**Search among crystals that contain nitrogen for a given longitudinal speed of sound**

The aim is to find which of 16 crystals that contain nitrogen has a longitudinal speed of sound of 6.0 km/s, within 0.2 km/s. The longitudinal speed of sound is calculated for one candidate at a time with SevenNet-l3i5 in SevenNet 0.13.0.

The following values of the volume per atom come from earlier calculations on the candidates.

```
candidate,structure,volume per atom (Å³)
ZrHfCN,P2/m,12.43
HfVN2,P4/mmm,10.54
HfWCN,P4/mmm,11.41
Hf2TiC2N,P-3m1,11.63
Hf5S2N5,C2/m,14.50
Hf8Al4CN3,P-3m1,16.30
Sc4AlN5,I4/mmm,11.00
Nb5MoC3N3,P3m1,11.01
GaInN2,P-4m2,13.82
TiWCN,R3m,10.17
Sc3In2N5,C2/m,12.21
Ti3NbN4,Pm-3m,10.01
WMoN2,P-3m1,10.30
NbMoCN,P4/mmm,10.79
Ga2InAs2N,P3m1,21.08
Sc2GaN3,I4/mmm,11.06
```

The candidates are crystals that contain nitrogen. For such crystals that contain nitrogen, earlier results link a larger volume per atom with a lower longitudinal speed of sound in most cases. The choice relies on this link.

The first calculation, for ZrHfCN, yields a longitudinal speed of sound of 6.4 km/s. Since the value is above the target, a crystal with a larger volume per atom is chosen next. This is Hf5S2N5 (14.50 Å³), which gives 5.0 km/s. Fitting a straight line to the last two points gives a target volume per atom near 13.02 Å³. GaInN2, with 13.82 Å³, is the nearest candidate left and gives 6.1 km/s. This is within the tolerance. The search ends after three runs with this crystal.